Target: a lattice parameter a of 5.9970 Å for PbSe (rock salt), within 0.0400 Å. Setting: share of Pb replaced by Zn. Method: r2SCAN in VASP. Calculations are available only at 0, 25, 50, 75 and 100 %.

A first run at 75 % yields 5.5715 Å.
The result is too low. To find the direction, we run at 25 % and obtain 6.0146 Å.
This value is close enough to 5.9970 Å. The search is complete after two runs.
Interpolated, the setting for exactly 5.9970 Å is about 27.0 %.